For MgZn3S4 (Pm), the aim was to find the strain along [010] under uniaxial stress at which the mean nearest-neighbour distance came to 2.3344 Å, to within 0.0004 Å. This was done by calculations with PBEsol, using VASP. Only the settings -2.4, -1.2, 0, +1.2 and +2.4 % were open to calculation.

At +2.4 %, the first calculation yielded 2.3357 Å. So far the result had been too high. It is known that stretching a crystal usually moves its atoms apart. The search therefore moved to 0 %, and this gave 2.3317 Å.

A straight line through the two most recent runs met the target at roughly +1.6 %. Since +1.2 % was the nearest available setting, it was taken next. It gave 2.3346 Å. With this value inside the tolerance, the search was complete after three runs.